Goal: a maximum zone-centre phonon frequency without LO shift of 279.0 cm⁻¹, within 20.0 cm⁻¹, among 13 crystals that contain magnesium. Candidates are calculated singly with LDA in VASP 6.6.1. From earlier calculations, the candidates have the following volumes per atom:

```
candidate             volume per atom (Å³)
MgZn2S3 (Imm2)                       19.71
Li2MgPb (Heusler)                    18.57
Mg2SiGeO6 (R3)                        9.05
Na2MgHg (P6_3/mmc)                   24.65
MgCd2HgTe4 (Pm)                      33.08
BaMg2Bi2 (P-3m1)                     32.51
Mg2ZrSnO6 (P4/mmm)                   12.83
Mg2Si (antifluorite)                 20.52
MgO (P4_2/mnm)                       12.03
MgTe (wurtzite)                      32.51
Mg2Sn (antifluorite)                 24.70
CaMg4O5 (Immm)                        9.92
MgZnSi2O6 (R3)                        8.71
```

The choice of candidate rests on a trend from earlier results for crystals that contain magnesium. Those with a larger volume per atom mostly show a lower maximum zone-centre phonon frequency without LO shift.

First comes CaMg4O5, whose maximum zone-centre phonon frequency without LO shift is 641.6 cm⁻¹.

Above the target: the next choice is Na2MgHg, with a larger volume per atom of 24.65 Å³, giving 211.1 cm⁻¹.

A straight line through the last two results puts the target at a volume per atom of about 22.33 Å³. Of the remaining candidates, Mg2Si comes nearest, at 20.52 Å³, and gives 288.1 cm⁻¹.

The match is within the tolerance, so the search over crystals is complete.